### Looking through crystals that contain boron for a suitable mean nearest-neighbour distance

The question here is which of 13 crystals that contain boron has a mean nearest-neighbour distance of 1.9493 Å, within 0.0200 Å. The mean nearest-neighbour distance is calculated one candidate at a time with WC in SIESTA. The mean atomic mass of each candidate is already known and is listed in the table below.

| candidate | mean atomic mass (u) |
|---|---|
| FeCoB2 (Pmc2_1) | 34.1 |
| CrB4 (Immm) | 19.0 |
| B5Sb2P3 (R3m) | 39.0 |
| FeNiB2 (Pmc2_1) | 34.0 |
| MoB (Cmcm) | 53.4 |
| BCl3 (P6_3/m) | 29.3 |
| FeB4 (Pnnm) | 19.8 |
| BaZrB2O6 (R-3) | 34.6 |
| Al2BN3 (P3m1) | 17.8 |
| Al4B4Sb5As3 (P3m1) | 61.5 |
| BAs (zinc blende) | 42.9 |
| B5Sb4As (R3m) | 61.6 |
| Sr2MgB2O6 (C2/m) | 28.8 |

The choice of candidates was guided by a trend seen in earlier results for crystals that contain boron: those with a higher mean atomic mass mostly have a larger mean nearest-neighbour distance. Starting with B5Sb4As, the mean nearest-neighbour distance comes out as 2.2173 Å. The result lies above the target, so BAs is tried next, as its mean atomic mass is lower (42.9 u). It gives 2.0835 Å. A straight line through the two latest results points to a mean atomic mass near 24.1 u. The remaining candidate closest to this is FeB4 (19.8 u). The calculation yields 1.7706 Å. The last two results give a straight line. The target lies at a mean atomic mass of about 33.0 u. Of the candidates left, FeNiB2 is closest (34.0 u). It gives 1.9598 Å. This result is close enough to the target of 1.9493 Å, so the search ends with this crystal after four runs.